# Solving for biaxial strain in its plane: the band gap of BiSbSe3 (single layer)

The task: find the biaxial strain in its plane at which BiSbSe3 (single layer) has a band gap of 0.733 eV, to within 0.020 eV. We compute with PBEsol in GPAW. Runs are possible at -2, -1, 0, +1 and +2 %, and at no other setting.

We start at +2 % and obtain 0.427 eV. We start at the end of the available settings, and the value comes out too low. The remaining settings all lie on one side, so we take +1 % next and find 0.524 eV.

A linear estimate puts the target at about -1.2 %. The closest available setting is -1 %, which yields 0.694 eV. The last step went the right way but not far enough, so we go on to -2 %. It gives 0.735 eV. This matches the target 0.733 eV within the tolerance, so no further run is needed. The search uses four runs.